### Screening of crystals of space group Cc for a chosen band gap

Which of 9 crystals of space group Cc has a band gap of 1.382 eV, within 0.100 eV? To answer this, the band gap was calculated for one candidate at a time with LDA in GPAW. Structural relaxation had been carried out separately with PBE, prior to the calculations reported here.

The table that follows gives the mean atomic mass of each candidate, known in advance.

```json
[
  {"candidate": "PdPtSi2", "mean atomic mass (u)": 89.42},
  {"candidate": "SiGeN2O", "mean atomic mass (u)": 28.95},
  {"candidate": "Pb4TeS3", "mean atomic mass (u)": 131.57},
  {"candidate": "BiSbTe3", "mean atomic mass (u)": 142.71},
  {"candidate": "GeO2", "mean atomic mass (u)": 34.88},
  {"candidate": "TiWO5", "mean atomic mass (u)": 44.53},
  {"candidate": "AlGaInP3", "mean atomic mass (u)": 50.74},
  {"candidate": "Al4As3P", "mean atomic mass (u)": 45.46},
  {"candidate": "Li2GeS3", "mean atomic mass (u)": 30.45}
]
```

The choice of candidates was guided by earlier results for crystals of space group Cc, in which those with a higher mean atomic mass mostly show a smaller band gap. The search opens with Pb4TeS3, whose band gap comes out at 0.418 eV. Since the value falls short, a candidate with a lower mean atomic mass comes next. That is PdPtSi2 (89.42 u), which gives 0.000 eV. Against the expectation from the mean atomic mass, PdPtSi2 moves the result away from the target, showing that other factors matter as well. Since the value is below the target, the next choice is Al4As3P, whose mean atomic mass is lower at 45.46 u. The result is 1.368 eV. This matches 1.382 eV within the tolerance, and the search ends with this crystal.